# On locating a prescribed density of states near the Fermi level among crystals that contain antimony

It is asked which of 13 crystals that contain antimony has a density of states near the Fermi level of 0.487 states/eV per atom, within 0.020 states/eV per atom. The density of states near the Fermi level is calculated with revTPSS in VASP for one candidate at a time. The crystal structures had been relaxed beforehand with PBEsol.

For all candidates the mean atomic mass is known in advance. The values are given in the following table.

```
candidate    structure  mean atomic mass (u)
GaInSbAs           R3m                    95
AlGaSbP            R3m                    62
NbPb2SbO6       P4/mmm                    73
PdPtSbP           P3m1                   114
CaZn2SbN          Pmmm                    61
PdPtSbAs          P3m1                   125
TaSbS5            I4mm                    66
GeSb2Te2Se2       R-3m                   104
Ga2Tl2Bi3Sb         Pm                   162
SrZrZn4Sb4        P2/m                    93
AlInSbP           Pmm2                    74
Cu3Ag3SnSb        Pmm2                    94
InSbAsP           Pmm2                    86
```

The selection makes use of the observation, from earlier results for crystals that contain antimony, that a higher mean atomic mass is mostly accompanied by a higher density of states near the Fermi level. The calculation is first performed for AlGaSbP, yielding a density of states near the Fermi level of 0.029 states/eV per atom. The value is too low. The next candidate is therefore Ga2Tl2Bi3Sb, whose mean atomic mass is higher, at 162 u, and for which 0.480 states/eV per atom is obtained. Since this value lies within the tolerance, the crystal is identified as the one that was sought, two runs having been made in all.